Here the task was to find, among 9 crystals of space group P-43m, a crystal with a minimum optical phonon frequency of 112.8 cm⁻¹ (tolerance 7.0 cm⁻¹). We worked through them one by one with r2SCAN calculations in VASP. The table below gave the mean atomic mass of each candidate, known before the search started.

| candidate | mean atomic mass (u) |
|---|---|
| NbAg3S4 | 68.1 |
| Cu4ICl3 | 60.9 |
| Si5Ge3 | 44.8 |
| Au4SO | 139.3 |
| InB3N4 | 25.4 |
| In4BiSb3 | 129.2 |
| Sc3AlN4 | 27.2 |
| Sn3As4 | 93.7 |
| In3BN4 | 51.4 |

For crystals of space group P-43m, earlier results suggested that when the mean atomic mass was higher, the minimum optical phonon frequency was mostly lower. That steered the choice.

Our first calculation was for In4BiSb3 and gave a minimum optical phonon frequency of 33.7 cm⁻¹. With the result below the target, we chose Sn3As4, which had a lower mean atomic mass at 93.7 u, and got 59.0 cm⁻¹. It was too low, so we went for a crystal with a lower mean atomic mass. That was NbAg3S4, at 68.1 u, and it came out at 42.5 cm⁻¹. The result for NbAg3S4 moved away from the target, against the rule of thumb, so mean atomic mass was not all that mattered. We went on with the search. To bring the value up, the next pick had a lower mean atomic mass. It was Si5Ge3, whose mean atomic mass was 44.8 u, and the result was 111.3 cm⁻¹. That matched 112.8 cm⁻¹, which made this the crystal we had been after.